## Finding a crystal with a chosen elastic constant C33 among crystals of space group I-4m2 that contain silicon

Among 9 crystals of space group I-4m2 that contain silicon, we are looking for one whose elastic constant C33 is 265.8 GPa, to within 10.0 GPa. Each candidate is calculated in turn with SevenNet-0 in SevenNet. Earlier calculations provide the formation energy of every candidate, as listed here.

<table>
<tr><th>candidate</th><th>formation energy (eV/atom)</th></tr>
<tr><td>Hf2SiSnO8</td><td>-2.7832</td></tr>
<tr><td>Hf2SiGeO8</td><td>-2.9197</td></tr>
<tr><td>ZrVRuSi2</td><td>-0.7158</td></tr>
<tr><td>Zr2SiGeO8</td><td>-2.8131</td></tr>
<tr><td>YTaSiGeO8</td><td>-2.6531</td></tr>
<tr><td>HfSi4Ge5</td><td>0.1270</td></tr>
<tr><td>TaSi4Ge5</td><td>0.2039</td></tr>
<tr><td>Ti2SiGeO8</td><td>-2.5001</td></tr>
<tr><td>HfCoNiSi2</td><td>-0.7857</td></tr>
</table>

For crystals of space group I-4m2 that contain silicon, earlier results point to an opposite trend: a higher formation energy mostly means a lower elastic constant C33. That trend guides our choice.

The first candidate is Hf2SiGeO8, and its elastic constant C33 comes out at 434.6 GPa.

We are too high, which points to a crystal with a higher formation energy. With -0.7857 eV/atom, HfCoNiSi2 fits, and it gives 263.7 GPa.

This is the crystal we were looking for.